### Finding the strain along [100] under uniaxial stress that gives GaAlP2 (P-4m2) a target lattice thermal conductivity at 300 K

Task: find the strain along [100] under uniaxial stress at which the lattice thermal conductivity at 300 K of GaAlP2 (P-4m2) reaches 42.3 W/(m K), within 0.2 W/(m K). Each run calculates the lattice thermal conductivity at 300 K with PET-OMat-S in UPET. Each run must use one of the following settings: -1.5, 0, +1.5 and +3 %.

At −1.5 %, the first calculation gives 46.3 W/(m K).

Result of the first run, at the edge of the range: too high. The search therefore moves to the only side left and runs 0 %, obtaining 44.3 W/(m K).

The last two runs give a linear estimate of about +1.5 %, so the next run is at +1.5 %, the nearest available setting. It gives 44.0 W/(m K).

The last step moved toward the target without reaching it. At +3 %, further on, the result is 42.2 W/(m K).

The tolerance is met, which completes the search after four runs.